The objective is to find, among 12 elemental crystals, a crystal whose transverse speed of sound is 1.05 km/s within 0.08 km/s. Each candidate is calculated separately with CHGNet 0.3.0 in the chgnet package.

The candidates and their mean nearest-neighbour distance, as obtained in earlier calculations, are listed in the table below.

| candidate | structure | mean nearest-neighbour distance (Å) |
|---|---|---|
| Si | diamond | 2.3647 |
| Si | I4/mmm | 2.3697 |
| Al | P6_3/mmc | 2.8375 |
| Co | fcc | 2.4781 |
| Co | hcp | 2.4811 |
| Nb | bcc | 2.8840 |
| Au | fcc | 2.9498 |
| Ru | fcc | 2.7033 |
| Zr | hcp | 3.2117 |
| Fe | bcc | 2.4657 |
| Ni | hcp | 2.4751 |
| Si | R-3 | 2.3391 |

Earlier results for elemental crystals show that those with a larger mean nearest-neighbour distance mostly have a lower transverse speed of sound. This guides the choice of the next candidate. The search begins with Ni. Its transverse speed of sound is calculated as 2.96 km/s. Since the result exceeds the target, the next candidate should have a larger mean nearest-neighbour distance. This is Au (2.9498 Å), which gives 0.65 km/s. Drawing a straight line through the two most recent results gives a mean nearest-neighbour distance of roughly 2.8676 Å. Among those left, Nb (2.8840 Å) is nearest and yields 1.08 km/s. This crystal matches the target of 1.05 km/s within the tolerance. The search ends after three runs.